### Adjusting the thickness of a film with (11-20) faces to set the surface energy of ZnSiN2 (R3m)

Using PBEsol in VASP, we seek the thickness of a film with (11-20) faces for which the surface energy of ZnSiN2 (R3m) comes to 1.19 J/m², allowing a tolerance of 0.02 J/m². Only the settings 4.6, 6.1, 7.6 and 9.2 Å were available for the calculations, and any answer must be drawn from them.

A first calculation at 4.6 Å gives 1.54 J/m².

With the first run at a limit of the range and its value too high, the search could move in one direction only. It turned next to 7.6 Å, and the result was 1.26 J/m².

Continuing in the same direction, a run at 9.2 Å gives 1.19 J/m², since the last step had not gone far enough.

The result falls within the tolerance, which ends the search after three runs.